## Finding a crystal with a chosen band gap among sheets that contain platinum

Using rev-vdW-DF2 in VASP, we calculate the band gap of 15 sheets that contain platinum, one at a time, until we find one at 0.85 eV within 0.05 eV. Here are the values of mean nearest-neighbour distance for the candidates, known from earlier calculations.

| candidate | form | mean nearest-neighbour distance (Å) |
|---|---|---|
| HfPtTe2S2 | 2 layers | 2.5440 |
| PtS2 | 2 layers | 2.3977 |
| MnPtS4 | single layer | 2.3508 |
| ZrPtSe2S2 | single layer | 2.4762 |
| NiPtS2 | single layer | 2.2460 |
| PtMoSnSe6 | single layer | 2.5251 |
| HfPtTeSe3 | single layer | 2.5824 |
| TiPtTeSe3 | single layer | 2.5174 |
| PtSnSe4 | 3 layers | 2.5709 |
| Pt4Se7S | single layer | 2.4831 |
| Pt2SnS6 | single layer | 2.4154 |
| Pt3Se4S2 | 2 layers | 2.4549 |
| PtO2 | 3 layers | 2.0465 |
| TaPtTe2Se2 | single layer | 2.6039 |
| PdPtTeS | single layer | 2.4749 |

We can use what earlier results tell us about sheets that contain platinum. In these, the ones with a larger mean nearest-neighbour distance mostly have a smaller band gap, and this steers the search.

The first candidate is ZrPtSe2S2, and its band gap comes out at 0.59 eV. We are too low, which points to a crystal with a smaller mean nearest-neighbour distance. With 2.3977 Å, PtS2 fits, and it gives 0.85 eV. This crystal matches the target of 0.85 eV, so the search ends after two runs.